Which biaxial strain in the (10-10) plane gives AlN (wurtzite) a strain normal to the plane of 0.59 %, within 0.06 %? We answer this with revPBE+D3(BJ) calculations in CP2K. The answer has to come from a fixed set of settings, because runs are possible only at -1, -0.5, +0.5 and +1 %.

A first calculation at −0.5 % gives 0.31 %.

The last value is too low, and a crystal that is stretched in a plane usually gets thinner across it. So we step to −1 %, where the calculation returns 0.63 %.

After two runs, −1 % gives 0.63 %, which meets the target.